The task is to find the biaxial strain in the (001) plane at which In2BSbAs2 (Imm2) has a mean nearest-neighbour distance of 2.285 Å, give or take 0.001 Å. We use LDA in SIESTA and try one setting after another. Only -2.25, -1.5, -0.75 and 0 % are available as settings for the runs, and any answer must be chosen from among them.

Our first calculation, at −0.75 %, yields 2.297 Å. With a value that is too high, we can use what physics tells us to pick the next setting. In this case stretching a crystal usually moves its atoms apart, which points toward −2.25 %, and that setting gives 2.285 Å. That result is close enough to the target, 2.285 Å, and the search ends after two runs.